**Searching films with (101) faces for a wanted ionisation energy**

We search 12 films with (101) faces for an ionisation energy of 6.21 eV, allowing 0.10 eV either way. One candidate at a time, the ionisation energy is calculated with PBEsol in Quantum ESPRESSO 7.5. For each candidate, the band gap is already known from earlier calculations. The values are collected in the following table.

| candidate | crystal structure | film | band gap (eV) |
|---|---|---|---|
| Hf2N2O(101) | I4/mmm | 3.7 Å | 2.94 |
| BeO(101) | P4_2/mnm | 11.6 Å | 5.59 |
| In2CdSe4(101) | I-42m | 15.5 Å | 0.83 |
| ScAlN2(101) | I4_1/amd | 7.7 Å | 1.35 |
| GeO2(101) | – | 7 Å, O at the surface | 2.26 |
| Bi2TeO2(101) | I4/mmm | 11.3 Å | 0.57 |
| LaSbTe(101) | P4/nmm | 7.9 Å | 0.26 |
| Zr4HfO10(101) | I4/m | 8.5 Å | 3.91 |
| InTe(101) | I4/mcm | 5.4 Å | 0.51 |
| Sc2BiBrO4(101) | P4/mmm | 3.6 Å | 2.40 |
| Bi2SO2(101) | I4/mmm | 3.6 Å | 1.82 |
| TiO2(101) | P4_2/mnm | 7.4 Å | 1.93 |

We can use what earlier results tell us about films with (101) faces. In these, the ones with a larger band gap mostly also have a higher ionisation energy, and this steers the search. Our first calculation is for Bi2SO2(101), with a result of 5.21 eV. We are too low, which points to a crystal with a larger band gap. With 2.94 eV, Hf2N2O(101) fits, and it gives 5.26 eV. The value lies below the target, so we turn to Zr4HfO10(101), whose band gap of 3.91 eV is larger. It comes out at 6.37 eV. At this point the search has run out of candidates. Based on what we have computed and on the rule we followed, a crystal with a band gap between 2.94 eV and 3.91 eV is what we need, yet no untried candidate has one. Of everything computed in three runs, Zr4HfO10(101) came closest with 6.37 eV.